Target: an electron affinity of 4.158 eV for GaS (single layer), within 0.010 eV. Setting varied: strain along a shortest lattice vector under uniaxial stress. Method: PW91 in GPAW 26.7.0. Keep in mind that the calculations are available at -1.6, -0.8, 0, +0.8 and +1.6 % and at no other settings.

Run 1 is at 0 % and yields 4.104 eV.

This falls short of the target, but the direction of change is not yet known. A run at +1.6 % gives 4.216 eV.

Drawing a straight line through the last two results, the target falls at about +0.77 %. The nearest setting we can use is +0.8 %. It gives 4.159 eV.

That result is close enough to the target, and the search ends.